We have 16 crystals that contain oxygen and want the one whose minimum direct gap is 1.8 eV, give or take 0.1 eV. Each candidate is calculated separately with PBE in ABINIT. Before these calculations, the structures had been relaxed with a different method, PBEsol. For each candidate the mean atomic mass is already available:

```
candidate,structure,mean atomic mass (u)
Al3InO6,R3,29
Li2TaNbO6,P4/mmm,38
Ba2ZrTiO6,P4/mmm,51
Ba2CaMoO6,I4/m,51
ScAlO3,R3c,24
AlGaO3,R3m,29
Lu2O3,R-3c,80
Zr2SiGeO8,I-4,34
LiNbO3,R-3c,30
ScGaO3,R3c,33
TeO3,R-3c,44
SiO2,Ima2,20
BaAg2O2,I4_1/amd,77
YNbO4,P2_1,41
SiO2,P4_12_12,20
Si2SnO6,C222,30
```

Looking at earlier results for crystals that contain oxygen, the ones with a higher mean atomic mass mostly show a smaller minimum direct gap, so the mean atomic mass serves as a guide in the choice.

First up is SiO2 (Ima2), with a minimum direct gap of 5.9 eV.

To bring the value down, the next candidate needs a higher mean atomic mass. That is BaAg2O2, with 77 u, which gives 1.9 eV.

So this crystal is the one, found after two runs.